Worked exercise: using PBEsol in VASP, determine the pressure for which the basal-plane lattice thermal conductivity at 300 K of GaCuO2 (R-3m) equals 27 W/(m K) to within 1 W/(m K). It should be borne in mind that the computations are limited to 0, 2.5, 5 and 10 GPa.

A first calculation at 10 GPa yields 32 W/(m K).

The opening run, at an extreme setting, gave too high a value. That leaves settings on a single side. Next is 2.5 GPa, with a result of 24 W/(m K).

From a linear estimate, about 5.3 GPa should hit the target. The closest available setting is 5 GPa, and its result is 27 W/(m K).

The value is now close enough to 27 W/(m K), and no further runs are needed.